The aim is to find the strain along [001] under uniaxial stress at which the uniaxial stress of Cs2PtCl6 (Fm-3m) reaches -0.13 GPa, within 0.01 GPa. This is determined by a series of SevenNet-l3i5 calculations in SevenNet. Within this study, a crystal can be evaluated at -1.5, -0.75, +0.75 and +1.5 % only.

A first calculation is made at -0.75 % and returns -0.07 GPa. The result up to this point is too high. Given that more stretching needs more tensile stress, the setting -1.5 % is examined next. It gives -0.13 GPa. With this result inside the tolerance, the search is complete after two runs.